## A screen of crystals that contain tin for a given band gap

Here we have 8 crystals that contain tin. We want one whose band gap is 5.2 eV, give or take 0.2 eV. The runs use HSE06 in VASP 6.6.1, one candidate at a time. The atomic positions and cells had been relaxed with PBE before these runs.

The known values of the mean atomic mass are these:

| candidate | mean atomic mass (u) |
|---|---|
| ZrTiSnPbO6 (Pmm2) | 56.1 |
| Si2Sn (Imm2) | 58.3 |
| Ba2RuSnO6 (P4/mmm) | 59.0 |
| SnPb4Te4Se (Imm2) | 153.7 |
| Ge6Sn3Te3Se2S4 (Cm) | 81.2 |
| Ti2SnO6 (C222) | 34.5 |
| Si3SnO8 (C2) | 27.6 |
| TiPt2SnS8 (C2/m) | 67.8 |

The mean atomic mass helps us here. In earlier results for crystals that contain tin, crystals with a higher mean atomic mass mostly had a smaller band gap.

We start with ZrTiSnPbO6. The result is 2.5 eV.

Too low. We need a lower mean atomic mass, so we take Si3SnO8 (27.6 u). It gives 5.3 eV.

With this crystal the search is complete.